**Target maximum gap near the Fermi level: a search over zinc-doped crystals**

We searched 9 zinc-doped crystals for a maximum gap near the Fermi level of 1.127 eV within 0.100 eV, calculating one candidate at a time with PBEsol in the unnamed plane-wave code. Below are the distances to the site's neighbours of the candidates, as found in earlier calculations.

```json
[
  {"candidate": "AlGaInP3", "crystal structure": "P3m1", "defect": "Zn-doped, cell of 24 atoms", "mean distance to neighbours (Å)": 2.3630},
  {"candidate": "NbInO4", "crystal structure": "P2/c", "defect": "Zn-doped, cell of 24 atoms", "mean distance to neighbours (Å)": 2.1173},
  {"candidate": "GaAlSb2", "crystal structure": "R3m", "defect": "Zn-doped, cell of 28 atoms", "mean distance to neighbours (Å)": 2.6026},
  {"candidate": "AgBC4N4", "crystal structure": "P-43m", "defect": "Zn-doped, cell of 40 atoms", "mean distance to neighbours (Å)": 1.9722},
  {"candidate": "Cd2TeSe", "crystal structure": "P3m1", "defect": "Zn-doped, cell of 32 atoms", "mean distance to neighbours (Å)": 2.5859},
  {"candidate": "Al2SbAs", "crystal structure": "R3m", "defect": "Zn-doped, cell of 32 atoms", "mean distance to neighbours (Å)": 2.5160},
  {"candidate": "Ga3InP4", "crystal structure": "Amm2", "defect": "Zn-doped, cell of 32 atoms", "mean distance to neighbours (Å)": 2.3237},
  {"candidate": "Ga3InN4", "crystal structure": "P6_3mc", "defect": "Zn-doped, cell of 32 atoms", "mean distance to neighbours (Å)": 2.0079},
  {"candidate": "SrYCuSe3", "crystal structure": "Cmcm", "defect": "Zn-doped, cell of 36 atoms", "mean distance to neighbours (Å)": 2.4445}
]
```

Among zinc-doped crystals, a larger distance to the site's neighbours has mostly gone with a smaller maximum gap near the Fermi level in earlier results. The choice follows this.

The search begins with Zn-doped AgBC4N4, at 3.967 eV. Above the target, hence Zn-doped Al2SbAs next, whose distance to the site's neighbours of 2.5160 Å is larger. Result: 0.757 eV. A straight line through the last two results puts the target at a distance to the site's neighbours of about 2.4533 Å. Closest among those left is Zn-doped SrYCuSe3 (2.4445 Å), which gives 1.002 eV. From a straight line through the last two points, the distance to the site's neighbours should be near 2.4080 Å. We choose Zn-doped AlGaInP3, with 2.3630 Å, and obtain 1.132 eV. The target, 1.127 eV, is met within tolerance, so the search ends with this crystal after four runs.